For GePbSe2S2 (single layer), we searched for the biaxial strain in its plane yielding a work function of 6.175 eV within 0.009 eV, with each run calculated at the LDA level in Quantum ESPRESSO 7.5. Structural relaxation preceded these calculations and was done with PBE. Runs can be carried out only at 0, +0.8, +1.6 and +2.4 %, with no intermediate settings.

We began at +2.4 %, which yields 6.289 eV. With the first run placed at one end of the range of settings and its result too high, all remaining candidates lie on a single side. Among them, +1.6 % comes next, and it gives 6.236 eV. A straight line through the last two runs reaches the target at about +0.68 %. The nearest available setting is +0.8 %, which gives 6.177 eV. Since this is within the tolerance, the search is complete after three runs.